To answer at which pressure the lattice parameter a of Ag (fcc) reaches 4.098 Å within 0.006 Å, runs with PBE in VASP are carried out. Only the settings 0, 2.5, 5 and 7.5 GPa were available for the runs.

The first run, at 0 GPa, gives 4.147 Å. It is known that pressure usually shortens the lattice parameters. With the present value too high, the next run therefore uses 5 GPa, which yields 4.081 Å. Choosing 2.5 GPa, which lies between 0 GPa and 5 GPa, where the target is bracketed, gives 4.112 Å. No setting reaches the target. The neighbouring settings 2.5 GPa and 5 GPa give results on either side of 4.098 Å, but neither lies within the tolerance. The closer of the two is 2.5 GPa, with 4.112 Å. A straight line between the two results reaches the target at about 3.6 GPa.